For Zr2HfNbO8 (P-4m2), the question is which biaxial strain in the (001) plane yields a density of 7.02 g/cm³, within 0.02 g/cm³. The answer is sought through PBE calculations performed with CP2K. Only the settings -1.5, -0.75, 0, +0.75 and +1.5 % are accessible to the calculations.

The search begins at 0 %, which gives 7.17 g/cm³. At this stage the result is too high. It is known that stretching a crystal usually lowers its density. The search therefore moves to +1.5 %, where the value is 7.01 g/cm³. With this result inside the tolerance, the search stops.